# Selection of a crystal with a target maximum lasting d-shell moment from crystals that contain cobalt

Calculations with PBEsol+DMFT in w2dynamics are used to identify which of 12 crystals that contain cobalt has a maximum lasting d-shell moment of 2.72 μB, within 0.10 μB. The candidates are treated one at a time. The crystal structures used here had previously been relaxed with PBEsol. The DMFT results are for the paramagnetic state at 600 K. For each candidate, the maximum instantaneous d-shell moment has been obtained in earlier calculations. These values are as follows.

```
candidate	structure	max. instantaneous moment of a d shell (μB)
MnCo	R-3m	2.2
ZnFe2Co4Si	P4/nmm	2.7
FeCo6Pd	Pmm2	2.6
MnCo2Sn3	Imma	3.1
Nb2Co7	C2/m	1.7
Mn5In6Co	Immm	3.3
CaCo2Si2	I4/mmm	1.3
CoCuPdPt	Pmmm	2.0
FeCo	Amm2	2.0
FeCoPdPt	Pmmm	2.9
CoNi	WC type	1.6
Al2GaCo3	P4/mmm	1.3
```

Among crystals that contain cobalt, a larger maximum instantaneous d-shell moment has mostly gone with a larger maximum lasting d-shell moment in earlier results, and the search makes use of this. The first candidate is FeCo6Pd, whose maximum lasting d-shell moment comes out as 2.19 μB. This is too low, so a crystal with a larger maximum instantaneous d-shell moment is taken next: FeCoPdPt, whose maximum instantaneous d-shell moment is 2.9 μB. It gives 2.75 μB. The search is complete, since this crystal meets the target, 2.72 μB.